The biaxial strain in the (110) plane at which LaRu2P2 (I4/mmm) has a mean nearest-neighbour distance of 2.4948 Å (tolerance 0.0020 Å) is determined from a series of PBE calculations with GPAW. Calculations are available only at -2.4, -1.2, 0, +1.2 and +2.4 %.

At 0 %, the calculation yields 2.5217 Å.

The result is too high. The next setting, -2.4 %, was taken on the side indicated by the fact that stretching a crystal usually moves its atoms apart. It gave 2.4957 Å. This is within the tolerance of the target, and the search ends.